The biaxial strain in the (001) plane at which the minimum direct gap of Li2CN2 (I4/mmm) reaches 4.975 eV, within 0.010 eV, is determined from calculations with HSE06 in VASP. All calculations were performed on structures previously relaxed with PBEsol. Runs can be carried out at -3, -1.5, 0, +1.5 and +3 % and at no other settings.

A first run at +3 % gives 4.830 eV. A value that was too low was obtained at the extreme setting used first, so that only one side of the range was left to be searched. The calculation with +1.5 % gave 4.876 eV.

The straight line through the two latest values crosses the target at roughly -1.7 %. Accordingly, -1.5 % is chosen as the nearest available setting, and 4.982 eV is obtained. The result therefore agrees with the target of 4.975 eV within the tolerance, so no further runs were made. In total, three runs were required.

In the following table, every run described above is reported in the order of execution.

\begin{tabular}{lr}
\hline
strain (\%) & minimum direct gap (eV) \\
\hline
3 & 4.830 \\
1.5 & 4.876 \\
-1.5 & 4.982 \\
\hline
\end{tabular}